Using RPBE in VASP 6.6.1, I look for the pressure at which NbN (NiAs type) reaches a mean nearest-neighbour distance of 2.212 Å, within 0.001 Å. Available settings: 0, 4, 8 and 12 GPa. Calculations at other settings are not possible.

Run one, at 0 GPa: 2.239 Å. The value so far is too high. Since pressure usually brings the atoms closer together, I moved to 8 GPa, which gives 2.221 Å. From a straight line through the last two points, the target lies at roughly 12.0 GPa. I use 12 GPa and get 2.212 Å. This meets the target within the tolerance, which ends the search after three runs.